### Finding the share of Si replaced by Sn that gives SiGe (zinc blende) a chosen Poisson's ratio

Our question: at what share of Si replaced by Sn does the Poisson's ratio of SiGe (zinc blende) reach 0.209, within 0.002? We answer it with r2SCAN calculations in the unnamed plane-wave code. Runs are possible at 0, 25, 50, 75 and 100 %, and at no other setting.

Our starting point is 75 %. There the value is 0.223. The result lies above the target. One run gives no direction, so we test 50 %. That gives 0.216. A linear estimate gives about 25 %. We pick 25 %, the closest available setting. The run gives 0.208. That is within the tolerance, so the search ends.